The task is to find, among 11 crystals of space group Pmm2, one with a Young's modulus within 6.00 GPa of 35.13 GPa. Each candidate requires a separate MACE-MPA-0+D3(BJ) calculation in MACE. Known mean nearest-neighbour distance of the candidates (earlier calculations):

```
candidate     mean nearest-neighbour distance (Å)
TaNb3N4                                     2.214
SrSn2PbO6                                   2.161
SrHgPBr                                     2.763
MgSn5O6                                     2.150
Zn2Cd2GeSnO8                                2.005
AlGaIn2Sb3As                                2.617
Ga2In2Sb3As                                 2.626
Al4As3P                                     2.409
BaSrZrTiO6                                  2.119
Cd4Hg4Te6SeS                                2.718
Ti2BrN2Cl                                   2.173
```

In earlier results for crystals of space group Pmm2, the Young's modulus mostly falls as the mean nearest-neighbour distance rises: a larger mean nearest-neighbour distance goes with a lower Young's modulus. The candidates are chosen accordingly.

1. TaNb3N4 is calculated first. Its Young's modulus is 445.43 GPa.
2. The result exceeds the target. The next candidate has a larger mean nearest-neighbour distance: SrHgPBr (2.763 Å), giving 40.14 GPa.

The target of 35.13 GPa is met by SrHgPBr, at 40.14 GPa, after two runs.